**A target work function among films with (110) faces that contain palladium**

Calculations with PBE, run in VASP 6.6.1, are used here to find which of 11 films with (110) faces that contain palladium has a work function of 4.875 eV, within a tolerance of 0.070 eV, testing one candidate at a time.

Earlier calculations already provide the mean nearest-neighbour distance of each candidate, as listed below.

```
candidate      crystal structure                     film  mean nearest-neighbour distance (Å)
Mg2ZnPd(110)             Heusler                    4.6 Å                                2.708
FePd(110)                 P4/mmm                   11.5 Å                                2.627
MnCoNiPd(110)               Pmm2                    4.3 Å                                2.444
Fe3Pd2Pt(110)             P4/mmm                    3.8 Å                                2.550
PdPtSi(110)         half-Heusler                   10.1 Å                                2.446
HfAuPd(110)                    –  10 Å, Au at the surface                                2.785
CuPd(110)              CsCl type                    8.5 Å                                2.590
CePdBi(110)         half-Heusler                   12.1 Å                                2.886
MgPd(110)                      –   9 Å, Mg at the surface                                2.718
MnCoPd2(110)                Pmmm                    6.7 Å                                2.610
CaMgPd2(110)                   –   9 Å, Ca at the surface                                2.752
```

Among films with (110) faces that contain palladium, a larger mean nearest-neighbour distance has mostly gone together with a smaller work function in earlier results, and the search makes use of this.

Starting with CePdBi(110), we find a work function of 3.295 eV.

The last result lies below the target, which calls for a smaller mean nearest-neighbour distance. The candidate CuPd(110), at 2.590 Å, yields 5.043 eV.

Joining the last two results with a straight line points to a mean nearest-neighbour distance near 2.618 Å. The closest remaining candidate is MnCoPd2(110), at 2.610 Å, which yields 4.649 eV.

That is where the search ends without a match. Judging by the results so far and the rule that guided the search, the crystal we are after should have a mean nearest-neighbour distance between 2.590 Å and 2.610 Å, yet none of the candidates not yet tried falls in that range. The closest result, 5.043 eV, came from CuPd(110).